Finding the biaxial strain in the (0001) plane at which MoS2 (R3m) reaches a target mean nearest-neighbour distance

At which biaxial strain in the (0001) plane does the mean nearest-neighbour distance of MoS2 (R3m) reach 2.388 Å, within 0.001 Å? Calculations with PET-MAD-S 1.6+D3(BJ) in UPET 0.3.1 answer this. Runs can only be done at -3, -2, -1 and 0 %. Nothing in between is available.

The first run, at −3 %, gives 2.382 Å. The value so far is too low. Since stretching a crystal usually moves its atoms apart, the next run moves to −1 %, which gives 2.395 Å.

A straight line through the two latest runs crosses the target at about −2.1 %. The run at −2 %, nearest to this, gives 2.388 Å. This meets the tolerance, which ends the search after three runs.